To find the pressure at which the Fermi velocity of Rh (fcc) is 6.74 ×10⁵ m/s, within 0.02 ×10⁵ m/s, I ran a series of calculations with r2SCAN in the unnamed code. Bear in mind that the calculations can be set up at 0, 4, 8 and 12 GPa and at no other settings.

The first setting was 0 GPa, with a result of 6.38 ×10⁵ m/s.

Because the run at the end of the range already gave too low a value, the remaining candidates all lay on one side of it. Of those, 4 GPa was next, and it gave 6.50 ×10⁵ m/s.

On a straight line through the previous two points the target falls at about 12.0 GPa. Taking the nearest setting, 12 GPa, gave 6.73 ×10⁵ m/s.

Since this lies within the tolerance, the search was complete after three runs.